This search aimed to find the pressure that brings the change in volume per atom of GaGeBiSe4 (I-4m2) to −1.862 %, within 0.200 %. All runs used PBE in the unnamed plane-wave code. Calculations could be set up at 1, 2, 3 and 4 GPa and at no other settings.

The search began at 4 GPa. The result was −6.806 %.

After the first run at the end of the range gave too low a value, the only settings left were on one side of it. We ran 3 GPa next. The result was −5.339 %.

From a linear estimate through the last two runs, the target lay at about 0.6 GPa. We ran the nearest available setting, 1 GPa, and got −1.968 %.

That result met the target of −1.862 %, and no further runs were made.